## Selecting the strain along [001] under uniaxial stress for a given density in TiNb2N3 (Immm)

At which strain along [001] under uniaxial stress does the density of TiNb2N3 (Immm) come to 7.297 g/cm³, within a tolerance of 0.004 g/cm³? Calculations with MACE-MPA-0, carried out in MACE, are used to answer this. Runs were possible at -2, -1, 0, +1 and +2 % only, and the discussion below is confined to these settings.

The search begins at 0 %, where the result is 7.279 g/cm³. At -1 %, the calculation gives 7.299 g/cm³. This setting was selected because the preceding value was too low and because stretching a crystal usually lowers its density.

The result agrees with the target of 7.297 g/cm³ to within the tolerance, so no further runs are required. By interpolation between the results, the setting for exactly 7.297 g/cm³ is estimated at about -0.90 %.